At which share of Te replaced by Se does the lattice parameter c of Te (P3_121) reach 5.2615 Å, within 0.0400 Å? I answer this with PET-OMAD-S calculations in UPET 0.3.1. Runs are available at 0, 16.7, 50, 83.3 and 100 % and at no other settings.

At 16.7 %, the result is 5.6676 Å. That is too high, and one run does not show which way to go, so I try 50 %. It gives 5.4883 Å. That moved toward the target without reaching it. The next run is further on, at 83.3 %, and gives 5.2563 Å. The value is close enough to 5.2615 Å, so I end the search after three runs.